We search 12 crystals that contain scandium for one whose volume per atom equals 13.38 Å³ within 0.20 Å³. Each candidate requires a calculation with RPBE, carried out in Quantum ESPRESSO.

The table below lists the candidates together with their mean atomic mass, which is already known.

| candidate | structure | mean atomic mass (u) |
|---|---|---|
| ScAlO3 | R-3c | 24.0 |
| ScGaN2 | P3m1 | 35.7 |
| YScAl2O6 | R32 | 28.4 |
| ScAlN2 | P-4m2 | 25.0 |
| Ca2Sc2As2C | P-6m2 | 47.4 |
| ScNi2 | cubic Laves | 54.1 |
| ScAlN2 | P3m1 | 25.0 |
| ScBe5 | P6/mmm | 15.0 |
| ScAlN2 | R-3m | 25.0 |
| ScInN2 | P4/mmm | 46.9 |
| YScN2 | P4/mmm | 40.5 |
| Sc2CdO4 | spinel | 38.0 |

Earlier results for crystals that contain scandium show that those with a higher mean atomic mass mostly have a larger volume per atom. This guides the choice of the next candidate.

1. The search opens with ScAlN2 (P3m1). Its volume per atom is 12.76 Å³.
2. This is too low, so a crystal with a higher mean atomic mass is chosen next: YScAl2O6, with a mean atomic mass of 28.4 u. It gives 10.29 Å³.
3. The calculation for YScAl2O6 does not follow the rule of thumb, since it moved away from the target. The mean atomic mass alone is therefore not decisive, and the search continues. Since the value lies below the target, Sc2CdO4 follows, with its higher mean atomic mass of 38.0 u. It yields 13.67 Å³.
4. From the last two results, a linear estimate places the target near a mean atomic mass of 37.2 u. ScGaN2, with 35.7 u, is the nearest candidate left and gives 13.46 Å³.

Since this is within the tolerance, this crystal is the one that was looked for.